**Determination of the pressure at which Hf3SnO8 (P-4m2) attains a prescribed minimum direct gap**

For Hf3SnO8 (P-4m2), the pressure is sought at which the minimum direct gap equals 3.456 eV within a tolerance of 0.009 eV. The calculations are done with r2SCAN in VASP. Calculations can be carried out only at the following settings: 0, 2, 4 and 6 GPa.

Starting at 0 GPa, the calculation gives 3.330 eV. The first run, at the extreme setting, gave a value that was too low, which leaves only one direction open. The run at 2 GPa comes next and yields 3.395 eV. The straight line through the two most recent results meets the target at roughly 3.9 GPa. At 4 GPa, the nearest setting available, the result is 3.451 eV. The target is thus met within the tolerance, and the search concludes after three runs.